Which biaxial strain in the (010) plane brings the mean nearest-neighbour distance of Ga3In2AsP4 (Imm2) to 2.4851 Å? We accept anything within 0.0010 Å. To find out, we run GFN1-xTB in tblite. Nothing between the listed points is computed. The available settings are -1.6, -0.8, 0, +0.8 and +1.6 %.

The first run is at 0 %. It gives 2.4729 Å. Right now we are too low. From physics, stretching a crystal usually moves its atoms apart. So the next run should use +0.8 %. That run gives 2.4787 Å. The last two runs define a straight line. That line reaches the target around +1.68 %. So we go to +1.6 %, which gives 2.4847 Å. That result falls inside the tolerance. The search ends here, with three runs in total.